Finding the strain along [001] under uniaxial stress that gives Ba2TiSnO6 (P4/mmm) the desired minimum direct gap

The search described below seeks the strain along [001] under uniaxial stress at which Ba2TiSnO6 (P4/mmm) has a minimum direct gap of 2.765 eV, within 0.009 eV, with every run done with rev-vdW-DF2 in CP2K. The calculations start from structures that had already been relaxed with r2SCAN. Runs are available at -2.4, -1.2, 0, +1.2 and +2.4 % and at no other settings, which means the setting in question can only be one of these.

Starting at 0 %, the calculation gives 2.873 eV. Being too high, this value calls for a second run to settle the direction, made at −2.4 % and giving 2.943 eV. From a straight line through the last two runs, the target should be reached at about +3.7 %. The next run is therefore made at +2.4 %, the nearest setting available, and gives 2.769 eV. This lies within the tolerance, so the search ends here after three runs.

Each run mentioned above appears in the table that follows, listed in the sequence in which it was made.

<table>
<tr><th>strain (%)</th><th>minimum direct gap (eV)</th></tr>
<tr><td>0</td><td>2.873</td></tr>
<tr><td>−2.4</td><td>2.943</td></tr>
<tr><td>2.4</td><td>2.769</td></tr>
</table>